To find a crystal among 12 chlorine-doped crystals whose substitution energy equals 5.99 eV within 0.20 eV, we calculated the substitution energy candidate by candidate using PBEsol in VASP 6.6.1. The candidates and their change in volume per atom, taken from earlier calculations, are summarised in the following table.

```
candidate	crystal structure	defect	change in volume (%)
Re3MoTe4S4	R3m	Cl-doped, cell of 24 atoms	0.0
In2TeC	R3m	Cl-doped, cell of 28 atoms	-1.1
Sn4P3	R-3m	Cl-doped, cell of 28 atoms	2.3
TiSn3Se2S6	Cm	Cl-doped, cell of 24 atoms	0.0
Cs6ZnSnS6	Cm	Cl-doped, cell of 28 atoms	0.7
PtS	P4_2/mmc	Cl-doped, cell of 32 atoms	0.8
Cd3Te2Se	P3m1	Cl-doped, cell of 36 atoms	1.0
Nb4Ag2O11	R3c	Cl-doped, cell of 34 atoms	3.6
MgCdS2	R3m	Cl-doped, cell of 28 atoms	2.4
Mg2MnSe3	Immm	Cl-doped, cell of 36 atoms	0.1
Ag2S	Cmcm	Cl-doped, −2.4% biaxial strain in the (001) plane, cell of 24 atoms	5.3
SiGeO4	Cmmm	Cl-doped, cell of 24 atoms	14.6
```

Earlier results for chlorine-doped crystals show that those with a larger change in volume per atom mostly also have a higher substitution energy, and this trend guided the choice among the candidates.

The initial calculation, for Cl-doped Re3MoTe4S4, gives 1.35 eV. This is below the target, so we turned to a crystal with a larger change in volume per atom, namely Cl-doped Ag2S (5.3 %), which gives 1.08 eV. Unexpectedly in light of the rule of thumb, Cl-doped Ag2S brings the value further from the target, implying that more than the change in volume per atom is involved. We then continued the search. As the value lies below the target, the search continued with Cl-doped SiGeO4, which has a larger change in volume per atom of 14.6 % and gives 5.97 eV. This crystal is therefore the one sought, and the search ended after three runs.